### Control of energy above the undeformed crystal in Ga2O3 (corundum) by biaxial strain in the plane normal to [001]

We seek the biaxial strain in the plane normal to [001] for which the calculated energy above the undeformed crystal of Ga2O3 (corundum) equals 23 meV/atom within 1 meV/atom. All runs use PBE in the unnamed plane-wave code. The setting can take only the values +0.75, +1.5, +2.25 and +3 %, and each run uses one of these.

We begin at +0.75 %, which yields 2 meV/atom.

Result so far: too low. Physical basis for the next step: the energy rises as the crystal is deformed further. Next setting: +1.5 %, giving 6 meV/atom.

The value moved toward the target without reaching it, so we continue to +2.25 %. The result is 13 meV/atom.

Continuing in the same direction, the next run is at +3 %, giving 23 meV/atom.

This meets the target of 23 meV/atom within the tolerance. The search is complete.

The table that follows summarizes every run above, ordered as performed.

```
strain (%)  energy above the undeformed crystal (meV/atom)
0.75                                                     2
1.5                                                      6
2.25                                                    13
3                                                       23
```